# Determination of the share of Ni replaced by Pt at which Co4Ni3Cu5 (Pmm2) attains a target mean nearest-neighbour distance

The aim was to find the share of Ni replaced by Pt for which the mean nearest-neighbour distance of Co4Ni3Cu5 (Pmm2) equals 2.482 Å to within 0.003 Å. To this end, PET-OMat-S calculations were run with UPET 0.3.1. The accessible settings are restricted to 0, 33.3, 66.7 and 100 %, and no runs are possible at any other value.

At 33.3 %, a value of 2.493 Å was obtained in the first run.

With the value above the target and only one run available, a second point was required. At 100 %, 2.531 Å was obtained.

Drawing a straight line through the last two points yields about 14 % for the target. The next run was therefore performed at 0 %, giving 2.476 Å.

The search is ended without a suitable setting. For the neighbouring settings 0 % and 33.3 %, results on either side of 2.482 Å were obtained, and neither lies within the tolerance. The nearest result, 2.476 Å, was given by 0 %. Linear interpolation between the two places the target at about 12 %.